### Si2Ge (I-4m2): setting the volume per atom by means of strain along [001] under uniaxial stress

The question addressed here is which strain along [001] under uniaxial stress gives Si2Ge (I-4m2) a volume per atom of 21.068 Å³, with a tolerance of 0.020 Å³. The answer is obtained from PBEsol calculations in GPAW. Runs can be carried out at -2, -1, 0, +1 and +2 % only.

The first run, at 0 %, gives 20.988 Å³. With the value too low, the relation that stretching a crystal usually gives it more volume determines the side on which to continue. The run at +2 % returns 21.177 Å³.

From the last two points, a linear estimate puts the target at roughly +0.8 %. Using +1 %, the nearest available setting, the calculation gives 21.081 Å³. As this lies within the tolerance, the search terminates here.